**Which of the crystals that contain silicon has the wanted elastic constant C13**

One at a time, 9 crystals that contain silicon are calculated with PET-OMAD-S in UPET 0.3.1 until one has an elastic constant C13 of 60.78 GPa, within 4.00 GPa. Values of formation energy for the candidates come from earlier calculations and are given below.

| candidate | formation energy (eV/atom) |
|---|---|
| Si5Sn (I-4m2) | 0.0825 |
| SiSn3Pb6 (R3m) | 0.2470 |
| BaSrSi4 (I-4m2) | -0.3986 |
| HfSi4GeN8 (R3m) | -0.9362 |
| HfMoSi (P-62m) | -0.7214 |
| CaSiBN (P4/nmm) | -0.6651 |
| WSiGe (I4mm) | -0.2173 |
| Cd2SiGeP4 (I-4) | -0.1523 |
| NaGaSi (P4/nmm) | -0.0366 |

In earlier results for crystals that contain silicon, the elastic constant C13 was mostly lower where the formation energy was higher. This rule, limited to crystals that contain silicon, informs the selection.

The first candidate is HfMoSi, with an elastic constant C13 of 132.79 GPa. Since the value is too high, NaGaSi is chosen for its higher formation energy of -0.0366 eV/atom. Its result is 20.57 GPa. A straight line through the last two results puts the target at a formation energy of about -0.2820 eV/atom. Of those left, WSiGe comes nearest (-0.2173 eV/atom) and gives 96.57 GPa. A straight line through the two latest results meets the target at a formation energy of about -0.1322 eV/atom. Cd2SiGeP4 (-0.1523 eV/atom) is the nearest still untried, and it gives 60.12 GPa. This is the crystal that was looked for, so the search ends here.